## Crystals that contain tellurium: a search by density

Which of these 14 crystals that contain tellurium has a density of 7.5 g/cm³, within 0.1 g/cm³? We calculate the density for one candidate at a time, using PBEsol+SOC in VASP. For every candidate, the mean atomic mass is known in advance:

| candidate | structure | mean atomic mass (u) |
|---|---|---|
| GaTe | rock salt | 98.7 |
| InTe | rock salt | 121.2 |
| ZnTe | rock salt | 96.5 |
| CdHgTeSe | Pmm2 | 129.9 |
| ZnCdTe2 | P-4m2 | 108.2 |
| CdTe | rock salt | 120.0 |
| PbTe | rock salt | 167.4 |
| GeTe | rock salt | 100.1 |
| LaTe | rock salt | 133.3 |
| HgTe | zinc blende | 164.1 |
| MgTe | wurtzite | 76.0 |
| SnTe | rock salt | 123.2 |
| SnPbTe2 | R-3m | 145.3 |
| MgZnTe2 | P-4m2 | 86.2 |

We can use a trend seen in earlier results for crystals that contain tellurium. Those with a higher mean atomic mass mostly have a higher density, which tells us where to look. The first candidate is PbTe, which gives 8.3 g/cm³. We are above the target, which points to a lower mean atomic mass. The next candidate is SnPbTe2, with a mean atomic mass of 145.3 u, and it gives 7.5 g/cm³. This is the one we were after, with the target of 7.5 g/cm³ met, and the search ends after two runs.